**Selecting from crystals that contain selenium by minimum direct gap**

This brief records a search among 12 crystals that contain selenium for a minimum direct gap of 1.885 eV (tolerance 0.060 eV). Each candidate is calculated in turn with VASP at the HSE06 level. The structures used here are those obtained from an earlier relaxation with PBE+D3(BJ).

Known values of mean atomic mass for the candidates are listed in the following table.

```
candidate    structure  mean atomic mass (u)
SiSn4Se10        P-3m1                    86
Al2Tl2Se3S        P3m1                    91
HfSe2        CdI2 type                   112
Ga2SeS            P3m1                    63
W3MoSe6S2           Pm                    99
ZrSn2Se5S         P3m1                    84
W3MoTe3Se4S         Pm                   115
TiSn3Se6S2       P-3m1                    78
Al2SeS             R3m                    41
P2Se3           P2_1/c                    60
GaInTeSe          P3m1                    98
SbAsTe2Se           Cm                   106
```

Previous calculations on crystals that contain selenium show that a smaller minimum direct gap is mostly found together with a higher mean atomic mass. The next candidate is chosen with this in mind. Calculation begins with TiSn3Se6S2, which gives 0.999 eV. Being too low, the last result points to a lower mean atomic mass. P2Se3, with 60 u, is calculated next and gives 2.388 eV. A straight line through the last two results puts the target at a mean atomic mass of about 67 u. Of the remaining candidates, Ga2SeS comes closest (63 u), and it gives 2.044 eV. Result: no crystal found. Judging by the results so far and the rule that guided the search, the mean atomic mass of the sought crystal is expected to lie between 63 u and 78 u. No untried candidate lies in this interval. The closest result was 2.044 eV, for Ga2SeS.